## Finding the biaxial strain in the (100) plane that gives RbLaSn2O6 (P4/mmm) the wanted density

Our question is this: which biaxial strain in the (100) plane brings the density of RbLaSn2O6 (P4/mmm) to 6.45 g/cm³, to within 0.01 g/cm³? To find out, we run calculations with PBEsol in CP2K. We can only run the calculations at the following settings: -0.75, 0, +0.75 and +1.5 %. Values in between are not available.

The first run, at 0 %, gives 6.59 g/cm³.

Our result is too high, so we need to move the setting. We know that stretching a crystal usually lowers its density. That points us to +1.5 %, which gives 6.45 g/cm³. This result is within the tolerance, and we are done after two runs.